Matching a wanted density within a set of crystals of space group P4mm

Which of 14 crystals of space group P4mm has a density of 7.2 g/cm³, within 0.3 g/cm³? The density is calculated for one candidate at a time with PBEsol in the unnamed code.

The mean atomic mass of each candidate is already known and is listed below.

```
candidate    mean atomic mass (u)
TiCuRhW                       100
Sr2Li2SeSF2                    42
Fe3Ag3Sb2                      92
Ta2Si3Ge                       86
HfAlCoRh                       92
NiRuSi2                        54
La2SnPbO2                     106
RbNbO3                         45
Ti2TaWN2                       81
SrZrO3                         45
Ti2CuAg                        67
NbAlCoRh                       70
Ni2Ir2SiGe                    100
CuRhMo2                        90
```

Among crystals of space group P4mm, a higher mean atomic mass has in earlier results mostly gone together with a higher density. The search makes use of this tendency. The first result, for La2SnPbO2, is 7.6 g/cm³. The last value being too high, TiCuRhW follows, with a lower mean atomic mass of 100 u. It returns 11.7 g/cm³. The value for TiCuRhW runs counter to the rule of thumb, moving away from the target. Mean atomic mass is therefore not the sole guide, and further candidates are considered. Since the value exceeds the target, the next candidate has a lower mean atomic mass. This is Ti2CuAg (67 u), which yields 7.3 g/cm³. This is the crystal that was sought, and the search ends here.